We searched for the biaxial strain in the (0001) plane at which the in-plane stress of Al2SbAs (P3m1) equals 2.44 GPa to within 0.20 GPa. All runs used PET-OMAD-S as implemented in UPET. Calculations are available only at -2, -1, +1 and +2 %.

At -1 %, the first calculation gave -1.22 GPa. So far the result is too low. It is known that more stretching needs more tensile stress. The search therefore moves to +1 %. There the value is 1.19 GPa. Drawing a straight line through the last two results gives about +2.0 % for the target. The closest setting available, +2 %, gave 2.31 GPa. This lies within the tolerance of the target value. No further runs are needed.

The following table summarizes every run in the sequence in which it was carried out.

\begin{tabular}{lr}
\hline
strain (\%) & in-plane stress (GPa) \\
\hline
-1 & -1.22 \\
1 & 1.19 \\
2 & 2.31 \\
\hline
\end{tabular}